## Finding the strain along [100] under uniaxial stress at which Y4AlPd4Bi (P4/m) reaches a target uniaxial stress

The aim is to find the strain along [100] under uniaxial stress at which the uniaxial stress of Y4AlPd4Bi (P4/m) equals −1.23 GPa to within 0.20 GPa. I use MACE-MPA-0 calculations carried out with MACE 0.3.16. For this question I was limited to -3, -1.5, +1.5 and +3 %.

A first calculation at −3 % results in −1.53 GPa. At this point my result was too low. It is known that more stretching needs more tensile stress, so the next setting I chose was +1.5 %, and it yielded 0.73 GPa. The target lies between the results at −3 % and +1.5 %, so I run at −1.5 % next. This gives −0.75 GPa. The search ended without a match. Between the adjacent settings −3 % and −1.5 %, the result passes through −1.23 GPa, but neither run falls within the tolerance. Of the two, −3 % comes closest with −1.53 GPa. Interpolating linearly, I estimate that the target corresponds to about −2.4 %.

The table below lists all runs described above, in the order in which I performed them.

| strain (%) | uniaxial stress (GPa) |
|---|---|
| −3 | −1.53 |
| 1.5 | 0.73 |
| −1.5 | −0.75 |